Selecting from crystals of two elements by their effective electron masses

Among 9 crystals of two elements, we look for one whose effective electron mass comes to 0.43 mₑ, allowing 0.02 mₑ. The effective electron mass is obtained with GLLB-SC in GPAW, candidate by candidate. Geometries were taken from an earlier relaxation with r2SCAN.

Values of the band gap, known from earlier calculations, are available for all candidates and are gathered below.

```
candidate    structure  band gap (eV)
Cs2Te3          Cmc2_1           1.33
AlP        zinc blende           2.78
PbSe         rock salt           1.01
Cs2S3           Cmc2_1           3.01
SrO          rock salt           6.96
B6Sb              R-3m           2.92
In2Se3            Pnma           1.89
SiO2            I4/mmm          10.20
Si11Ge5             Pm           0.81
```

Previous results for crystals of two elements indicate that a larger band gap mostly comes with a larger effective electron mass. Candidates are chosen with this in mind.

For SrO, the first candidate, the calculation gives 0.58 mₑ. The result lies above the target. The next candidate therefore has a smaller band gap, namely Cs2S3 at 3.01 eV, and gives 0.78 mₑ. With Cs2S3, the result departs from the target rather than approaching it. This shows that the band gap is not all that matters, and the search continues. Since the value exceeds the target, the search moves to Si11Ge5, whose band gap of 0.81 eV is smaller. Its result is 0.27 mₑ. A straight line through the last two results puts the target at a band gap of about 1.50 eV. Of the crystals left, Cs2Te3 comes nearest, at 1.33 eV, and gives 0.43 mₑ. Here the target of 0.43 mₑ is met, and the crystal in question has been found after four runs.